Which of the crystals of space group P3m1 reaches a chosen maximum zone-centre phonon frequency without LO shift

The task is to find, among 13 crystals of space group P3m1, a crystal with a maximum zone-centre phonon frequency without LO shift of 377 cm⁻¹ within 20 cm⁻¹. We use LDA in CP2K and treat the candidates one by one.

The table below lists the volume per atom for every candidate, taken from earlier calculations.

| candidate | volume per atom (Å³) |
|---|---|
| In4Se3S | 27.6 |
| Zn4TeSeS2 | 21.5 |
| ZnPbTe2 | 33.9 |
| Al2GaBiAs2 | 25.0 |
| Bi2SbS3 | 25.1 |
| Ga3SbPN | 19.2 |
| Al3CoCu | 13.4 |
| Cd2AsCl | 27.8 |
| Hg2PbTe2S | 33.1 |
| SiGe7 | 21.5 |
| Al4SbAs2P | 23.1 |
| Si4SnC5 | 11.1 |
| ScGaN2 | 12.5 |

The choice of the next candidate follows a trend seen in earlier results for crystals of space group P3m1: a larger volume per atom mostly comes with a lower maximum zone-centre phonon frequency without LO shift.

We begin with SiGe7, which gives 402 cm⁻¹. We are above the target and move to Al4SbAs2P, whose volume per atom of 23.1 Å³ is larger. This gives 427 cm⁻¹. The rule of thumb fails for Al4SbAs2P, whose result lies further from the target. The volume per atom therefore does not determine everything, and we carry on. Since the result exceeds the target, the next candidate has a larger volume per atom. We take Al2GaBiAs2 (25.0 Å³) and find 366 cm⁻¹. With this crystal the search reaches its goal. It takes three runs in all.